The band gap should be 2.92 eV, within 0.20 eV. Candidates: 12 crystals of space group P3m1, calculated in turn with HSE06 in the unnamed plane-wave code. Structures were relaxed beforehand with PBEsol.

Known mean atomic mass of each candidate:

| candidate | mean atomic mass (u) |
|---|---|
| Cu2AuSn | 110.69 |
| LaY3O6 | 50.16 |
| MgZn2O3 | 33.84 |
| InAlN2 | 42.45 |
| CdPbSe2 | 119.39 |
| GaIn5SbP5 | 76.70 |
| ScIn4SbAs5N | 84.55 |
| ZnCdSe2 | 83.93 |
| LiPSO | 21.49 |
| Ta3NbN2 | 110.63 |
| TiSi3O8 | 21.68 |
| Sr3ZrRuSnO9 | 47.86 |

In earlier results for crystals of space group P3m1, mean atomic mass and band gap mostly move in opposite directions: a higher mean atomic mass goes with a smaller band gap. The next candidate is chosen on that basis. Starting with CdPbSe2: 1.48 eV. To bring the value up, ScIn4SbAs5N is chosen for its lower mean atomic mass (84.55 u). Result: 0.00 eV. ScIn4SbAs5N went the wrong way despite its mean atomic mass, so the mean atomic mass alone does not decide. Continuing. To bring the value up, MgZn2O3 is chosen for its lower mean atomic mass (33.84 u). Result: 3.04 eV. This crystal meets the target within the tolerance. The search stops here.